### Which of the crystals that contain carbon has the wanted mean nearest-neighbour distance

The question is which of 10 crystals that contain carbon reaches a mean nearest-neighbour distance of 2.5022 Å, to within 0.0300 Å. Each candidate is calculated separately with r2SCAN, using GPAW.

The following table shows each candidate with its known mean atomic mass.

```
candidate          mean atomic mass (u)
Al2HgC2 (P-3m1)                      56
VWCN (P2/m)                          65
Si2GeCO8 (C2)                        22
Zr2InC (P6_3/mmc)                    77
SiCO4 (F-43m)                        17
Ru2Mo2CN3 (P3m1)                     56
Hf2Ti4CN (P-3m1)                     72
TaNbCN (P3m1)                        75
HfCrC2 (R-3m)                        64
LaC2 (I4/mmm)                        54
```

Earlier results for crystals that contain carbon show that those with a higher mean atomic mass mostly have a larger mean nearest-neighbour distance. This rule guides the choice of the next candidate.

1. We start with Hf2Ti4CN, which gives 2.3490 Å.
2. The value is short of the target, so a crystal with a higher mean atomic mass comes next. For Zr2InC, with 77 u, the result is 2.5189 Å.

The result lies within the tolerance around the target, which makes this crystal the answer to the search.